## A crystal with the wanted maximum zone-centre phonon frequency without LO shift among crystals that contain gallium

Goal: find a crystal among 17 crystals that contain gallium with a maximum zone-centre phonon frequency without LO shift of 633.1 cm⁻¹ ± 20.0 cm⁻¹. Each candidate gets its own SevenNet-l3i5 run in SevenNet 0.13.0.

The table lists the bulk modulus of each candidate, known from previous calculations.

```json
[
  {"candidate": "Ga2Pd3Sn2", "structure": "Cm", "bulk modulus (GPa)": 85.34},
  {"candidate": "ScAl2GaN4", "structure": "P-42m", "bulk modulus (GPa)": 158.50},
  {"candidate": "Ga2Cd4O7", "structure": "P6_3/mmc", "bulk modulus (GPa)": 121.51},
  {"candidate": "Ga2In3Sb5", "structure": "C2", "bulk modulus (GPa)": 33.96},
  {"candidate": "Ga5As2P3", "structure": "R3m", "bulk modulus (GPa)": 65.89},
  {"candidate": "ScGa3Cu4O8", "structure": "P-3m1", "bulk modulus (GPa)": 150.79},
  {"candidate": "Ti4TaAlGa4", "structure": "C2/m", "bulk modulus (GPa)": 116.75},
  {"candidate": "LuGa3O6", "structure": "R3", "bulk modulus (GPa)": 169.72},
  {"candidate": "AlGa3Sb3P", "structure": "P3m1", "bulk modulus (GPa)": 44.21},
  {"candidate": "Ga2In2SbP3", "structure": "Cm", "bulk modulus (GPa)": 56.01},
  {"candidate": "GaAlP2", "structure": "P-4m2", "bulk modulus (GPa)": 79.94},
  {"candidate": "AlGaIn2Se6", "structure": "P-6m2", "bulk modulus (GPa)": 51.77},
  {"candidate": "Al2GaInSbN3", "structure": "P1", "bulk modulus (GPa)": 62.13},
  {"candidate": "TiGaCu6", "structure": "P4/mmm", "bulk modulus (GPa)": 136.85},
  {"candidate": "AlGaS3", "structure": "R-3", "bulk modulus (GPa)": 90.05},
  {"candidate": "AlGaCu2O4", "structure": "P-3m1", "bulk modulus (GPa)": 164.02},
  {"candidate": "CeGa2Ir2", "structure": "I4/mmm", "bulk modulus (GPa)": 124.12}
]
```

Guide for the choice: in earlier results for crystals that contain gallium, those with a higher bulk modulus mostly also have a higher maximum zone-centre phonon frequency without LO shift.

Starting with Ga2In2SbP3, the calculated maximum zone-centre phonon frequency without LO shift is 322.9 cm⁻¹. That's too low, so next is a crystal with a higher bulk modulus: CeGa2Ir2, at 124.12 GPa. It gives 240.4 cm⁻¹. Against the rule of thumb, CeGa2Ir2 moved away from the target. Bulk modulus is a guide, not the whole story. Since the value is too low, the search moves to a higher bulk modulus. LuGa3O6, with 169.72 GPa, gives 625.8 cm⁻¹. So this crystal is the one, and no further candidates need checking.